### Li2MgSnS4 (Pc): volume per atom controlled by share of S replaced by Se

Question: at which share of S replaced by Se does the volume per atom of Li2MgSnS4 (Pc) reach 24.292 Å³, within 0.200 Å³? Calculations with PBEsol in GPAW answer it. Runs are possible only at the following settings: 0, 12.5, 50, 75 and 100 %.

The search starts at 50 %, which gives 23.812 Å³. The value is below the target, but one run cannot show the direction. At 12.5 % the result is 22.567 Å³. A straight line through the last two runs reaches the target at about 64 %. The nearest available setting is 75 %, which gives 24.723 Å³. The search ends without a match. Between 50 % and 75 % the result passes through 24.292 Å³, but neither run falls within the tolerance. 75 % comes closest with 24.723 Å³, and a straight line between the two results suggests about 63 %.